The aim is to locate the biaxial strain in the (10-10) plane for which the volume per atom of InSe (R3m) comes to 29.684 Å³ within 0.100 Å³, using MACE-MPA-0+D3(BJ) in MACE 0.3.16. The choice is restricted to -2.4, -1.2, 0, +1.2 and +2.4 %, since those are the only settings at which runs can be made.

The search begins at -2.4 %, which gives 29.145 Å³. At this point the result is too low. We know that stretching a crystal usually gives it more volume, so the search moves to 0 %, and that run gives 30.186 Å³. Following a linear estimate based on the last two runs, the target lies near -1.2 %. The nearest available choice, -1.2 %, gives 29.659 Å³. The run at -1.2 % gives 29.659 Å³, which satisfies the target, and the search ends after three runs.